Among 11 crystals that contain phosphorus, we search for one with a maximum lasting d-shell moment of 1.810 μB within 0.100 μB, calculating each candidate separately with PBEsol+DMFT in w2dynamics 1.1.5 on the bands of Quantum ESPRESSO 7.5. Structural relaxation was not part of these runs: it had been done before with PBEsol. The calculations assume a paramagnet at 600 K. From earlier calculations we already have the maximum instantaneous d-shell moment for every candidate:

| candidate | max. instantaneous moment of a d shell (μB) |
|---|---|
| Co3P4 (Immm) | 1.38 |
| LaMnPO (P4/nmm) | 2.36 |
| RbMnP (P4/nmm) | 2.57 |
| FeNiP (P-62m) | 1.93 |
| Cr3P4 (Immm) | 1.96 |
| Mn3P4 (Immm) | 3.65 |
| LaNiPO (P4/nmm) | 1.01 |
| Fe2P2O7 (C2/m) | 3.89 |
| FeP (I4/mmm) | 1.97 |
| CaMn2P2 (P-3m1) | 2.53 |
| MoP (NiAs type) | 1.72 |

Since earlier results for crystals that contain phosphorus show that a larger maximum instantaneous d-shell moment mostly comes with a larger maximum lasting d-shell moment, the maximum instantaneous d-shell moment serves as a guide. The first candidate is Cr3P4, whose maximum lasting d-shell moment comes out as 0.381 μB. Too low, then. Next is RbMnP, whose maximum instantaneous d-shell moment of 2.57 μB is larger, and it yields 1.859 μB. Since this crystal meets the target, the search is complete after two runs.